**Finding the right biaxial strain in the (001) plane for the strain normal to the plane of TaN (I4_1md)**

Our aim was to tune the biaxial strain in the (001) plane until the strain normal to the plane of TaN (I4_1md) came within 0.1 % of 0.5 %. All runs were done in VASP with r2SCAN. The calculations could be done at -2, -1, +1 and +2 % only.

We started at +2 % and got -0.9 %.

So far the value is too low. We know that a crystal that is stretched in a plane usually gets thinner across it, so the next step was -1 %, which gave 0.5 %. This is close enough to 0.5 %, and we are done after two runs.